We want to find the biaxial strain in the (100) plane at which ZrHf2TeSe5 (Cm) has a density of 7.18 g/cm³, allowing 0.03 g/cm³ either way. Each run is a calculation with PBE+D3(BJ) in VASP 6.6.1. Runs are available at -3, -1.5, 0, +1.5 and +3 % and at no other settings.

The first run, at 0 %, gives 7.12 g/cm³. The value so far is too low. We know that stretching a crystal usually lowers its density, so the next setting to try is -3 %. It gives 7.38 g/cm³. One result at -3 % is on one side of the target and one at 0 % on the other, so we try -1.5 % in between and get 7.25 g/cm³. No setting reaches the target within the tolerance. The target of 7.18 g/cm³ lies between the results for the neighbouring settings -1.5 % and 0 %, but neither result is close enough. The closest is 0 %, with 7.12 g/cm³. A straight line between the two results reaches the target at about -0.7 %.